Finding the share of In replaced by Al that gives InN (wurtzite) a chosen lattice parameter a

Sought: the share of In replaced by Al at which InN (wurtzite) has a lattice parameter a of 3.31 Å, within 0.02 Å. Calculations with MACE-MPA-0+D3(BJ) in MACE. Of all settings, only 0, 25, 50, 87.5 and 100 % can be used for runs.

The first run, at 25 %, gives 3.43 Å. Too high. One run does not show which way to go, so a second run at 0 %: 3.57 Å.

The last two runs, joined by a straight line, put the target near 46 %. At 50 %, the closest setting available: 3.30 Å. This meets the target: 3.30 Å at 50 %, reached in three runs.